This entry searches 11 crystals of four elements for a volume per atom of 28.7 Å³ within 0.7 Å³, calculating one candidate at a time by PBE in GPAW. I list the candidates with their mean atomic mass, which is known in advance.

```
candidate   structure  mean atomic mass (u)
MnNiRhGe        F-43m                 72.29
Bi4PClO4         C2/m                 96.63
Ti2NbWO8         Imm2                 41.71
Li2TaNbS6          R3                 48.01
GeSnSb4Se8         Cm                 93.58
Ge2As2Te4S         Cm                 93.06
CsBa2AsBr2      P-6m2                107.05
SnPb3SeS3       Pm-3m                114.43
ZrHfPb2O6        P4mm                 78.01
Ca2ZrSnO6      P4/mmm                 38.61
CsRbGa2S4          C2                 60.76
```

For crystals of four elements, earlier results show that a larger volume per atom mostly comes with a higher mean atomic mass. This guides my choice among the candidates.

1. Beginning with CsBa2AsBr2, I get 42.4 Å³.
2. Since the result lies above the target, I choose a candidate with a lower mean atomic mass. It is MnNiRhGe (72.29 u), and the result is 13.3 Å³.
3. A straight line through the last two results puts the target at a mean atomic mass of about 90.69 u. Of the candidates left, Ge2As2Te4S comes nearest with 93.06 u, and it gives 28.7 Å³.

This crystal meets the target of 28.7 Å³, so the search ends here.